Which strain along [0001] under uniaxial stress brings the mean nearest-neighbour distance of TaN (WC type) to 2.2626 Å, within 0.0020 Å? Calculations with r2SCAN, carried out in VASP, settle this. Calculations can be run only at the settings 0, +1.5, +3 and +4.5 %.

The first run, at 0 %, gives 2.2291 Å.

At this stage the value is too low. Because stretching a crystal usually moves its atoms apart, the search moves to +3 %. The result is 2.2514 Å.

A straight line through the last two runs reaches the target at about +4.5 %. The nearest available setting is +4.5 %, and it gives 2.2632 Å.

This value is close enough to the target of 2.2626 Å. No further run is needed.